### Computational screening of crystals that contain scandium by effective electron mass

We seek, among 12 crystals that contain scandium, a crystal whose effective electron mass equals 0.481 mₑ to within 0.050 mₑ. Each candidate is computed in turn with LDA in SIESTA. The structures used here come from relaxations with PBEsol.

From earlier calculations, the band gap of every candidate is already known and is given in the following table.

```
candidate      structure  band gap (eV)
BaSc2HfO6         P4/mmm           1.47
ScAl2GaInN5           Cm           2.26
Sc2SiGeO7           C2/m           4.29
Ba2Sc4ZrHfO12         Pm           3.28
ScAl4GaIn2O12         P1           3.05
Sc3In5N8             P-4           1.55
ScIn6BN8           P-42m           0.55
Sc2Al2InN5          Immm           1.31
Ba2ScTaO6         P4/mmm           2.80
ScGa5N6               R3           2.33
Sc2AlInN4           R-3m           1.26
YSc3In2N6           C2/m           0.62
```

Earlier results for crystals that contain scandium indicate that those with a larger band gap mostly have a larger effective electron mass, which is used to guide the search.

1. The calculation for ScIn6BN8 comes first and returns 0.172 mₑ.
2. Next is Sc2AlInN4, whose band gap of 1.26 eV is larger. Its result is 0.504 mₑ.

With this, the crystal sought is found after two runs.